Which of the crystals that contain tantalum has the wanted transverse speed of sound

This search goes through 12 crystals that contain tantalum to find one whose transverse speed of sound is 4.528 km/s, within 0.100 km/s. Candidates are run one at a time with HSE06 in the unnamed code. Each candidate's mean atomic mass is known in advance. The values are:

| candidate | mean atomic mass (u) |
|---|---|
| ZrTa3C4 (Pmmm) | 85.3 |
| TaN (WC type) | 97.5 |
| TaB (rock salt) | 95.9 |
| Ta5Nb (R-3m) | 166.3 |
| Ta2Ni (I4/mcm) | 140.2 |
| ZrTaC2 (P-3m1) | 74.0 |
| Ta2Al3Pt (P6_3/mmc) | 106.3 |
| TaNbAl6 (P4/nmm) | 54.5 |
| Ta3Ir (Pm-3n) | 183.8 |
| ZrTa2SiC4 (P3m1) | 66.2 |
| Ta3In (P4/mmm) | 164.4 |
| TaPd (R-3m) | 143.7 |

Among crystals that contain tantalum, a higher mean atomic mass has mostly gone with a lower transverse speed of sound in earlier results, and the search uses this to choose the next candidate.

Our first calculation, for Ta3In, gives a transverse speed of sound of 2.426 km/s. Since the value is too low, we pick ZrTa2SiC4, whose mean atomic mass is lower at 66.2 u. The calculation gives 2.754 km/s. The target lies above this result, so the search continues with TaNbAl6, which has a lower mean atomic mass of 54.5 u. It yields 4.490 km/s. Its result is within the tolerance, so the search stops here with this crystal as the answer.